We want the thickness of a film with (100) faces at which SiGeN2O (P2_1) has an electron affinity of 3.646 eV, to within 0.010 eV, and we find it with revPBE calculations in SIESTA 5.4.2. The atomic positions and cell shapes come from an earlier relaxation with PBE. Only 4.8, 9.7, 14.5 and 19.3 Å are available as settings for the runs.

The first run, at 4.8 Å, gives 4.015 eV. The opening run sat at one end of the range of settings, and its value was too high. With only one direction left to explore, we move to 14.5 Å, which produces 3.644 eV. This meets the target of 3.646 eV within the tolerance, so no further runs are needed. In all, the search took two runs.